Screening crystals that contain selenium by minimum direct gap

Target: a minimum direct gap of 1.12 eV, within 0.05 eV. Candidates: 12 crystals that contain selenium. I calculate them one by one with HSE06, in the unnamed code. The structures were relaxed beforehand with r2SCAN.

Each candidate with its known mean atomic mass:

| candidate | structure | mean atomic mass (u) |
|---|---|---|
| AlAgHg2Se4 | I-42m | 106 |
| CdCuAgSnSe4 | I-4 | 90 |
| CdAg2SiSe4 | I-42m | 84 |
| ZnGaAgSe3 | Cm | 80 |
| Zn5TeSe3S | Imm2 | 72 |
| Zn5Cd2Se7 | R3m | 79 |
| Cd5Te2SeS2 | R3m | 96 |
| Mg3Zn3Se2S4 | P3m1 | 46 |
| AlCuSe2 | P6_3/mmc | 62 |
| ZrZnCu2Se4 | I-42m | 75 |
| FeAsSe | P2_1/c | 70 |
| Al2Se3 | Immm | 58 |

Among crystals that contain selenium, a higher mean atomic mass has mostly gone with a smaller minimum direct gap in earlier results. This guides my choice.

1. The first calculation, for Zn5Cd2Se7, gives 1.83 eV.
2. The result is above the target, so the next pick has a higher mean atomic mass. That is Cd5Te2SeS2, with 96 u, and it gives 0.86 eV.
3. Linear estimate: the target lies near a mean atomic mass of 91 u. The closest remaining candidate is CdCuAgSnSe4 (90 u), which gives 0.59 eV.
4. Against expectation, CdCuAgSnSe4 ends up further from the target. Other things besides the mean atomic mass matter. I carry on. Since the result is below the target, I moved to a lower mean atomic mass and took ZnGaAgSe3 (80 u), which gave 1.14 eV.

That matches 1.12 eV, so the search ends here.